The question here is at which pressure the mean nearest-neighbour distance of AuSn (NiAs type) reaches 2.8246 Å, within 0.0010 Å. I answered it with PBE+D3(BJ) calculations in CP2K. Runs are possible only at the following settings: 0, 0.5, 1, 1.5 and 2 GPa.

The first calculation is at 0 GPa. The result is 2.8389 Å. So far the result is too high. Since pressure usually brings the atoms closer together, the next setting should be 1 GPa. The run with 1 GPa gives 2.8290 Å. A straight line through the last two runs reaches the target at about 1.44 GPa. The nearest available setting is 1.5 GPa. It gives 2.8244 Å. The target of 2.8246 Å is met within the tolerance. The search took three runs.